My goal was to find, among 11 films with (100) faces, one whose ionisation energy comes to 6.2 eV within 0.1 eV. I ran LDA calculations in VASP for one candidate at a time. The structures themselves come from an earlier relaxation with PBE.

Here is the band gap for each candidate, taken from earlier calculations:

| candidate | crystal structure | film | band gap (eV) |
|---|---|---|---|
| ZrO2(100) | P4_2/nmc | 16.3 Å | 3.3 |
| Sr2ZrTiO6(100) | I4/m | 11.4 Å | 2.8 |
| TiO2(100) | P4_2/mnm | 4.6 Å | 3.1 |
| AlGa2As3(100) | I-4m2 | 10.2 Å | 0.8 |
| SiGe5(100) | I-4m2 | 8.1 Å, H-capped | 0.9 |
| CdBiS2Br(100) | C2/m | 13.2 Å | 0.7 |
| CsAlBr4(100) | Pnma | 12.6 Å | 4.1 |
| MgZnO2(100) | Pmn2_1 | 9.9 Å | 2.0 |
| YScAlN3(100) | C2/m | 9.6 Å | 0.9 |
| ScGaO3(100) | C2/m | 12.7 Å | 3.3 |
| SiO2(100) | P4_32_12 | 7.6 Å | 5.4 |

For films with (100) faces, previous results suggest that a larger band gap tends to mean a higher ionisation energy, and I picked candidates accordingly.

The first crystal I calculated was CdBiS2Br(100), which gave 5.3 eV.

Too low. Next I took MgZnO2(100), whose band gap is larger (2.0 eV), and got 6.1 eV.

That makes this the crystal I was after, matching 6.2 eV closely enough.